What share of Br replaced by Cl brings the mean nearest-neighbour distance of InBr (Cmcm) to 2.923 Å, within 0.010 Å? This was settled by calculations with r2SCAN, using the unnamed plane-wave code. No runs can be made at settings other than 0, 25, 50, 75 and 100 %.

First, a run at 50 % was made, giving 2.891 Å. Too low a value was obtained, and one run does not show which way to go. A second run at 25 % gave 2.947 Å. The target of 2.923 Å could not be met within the tolerance. It falls between the results for 25 % and 50 %, two neighbouring settings, and of these 25 % is closer, with 2.947 Å. Interpolating linearly between the two results places the target at about 36 %.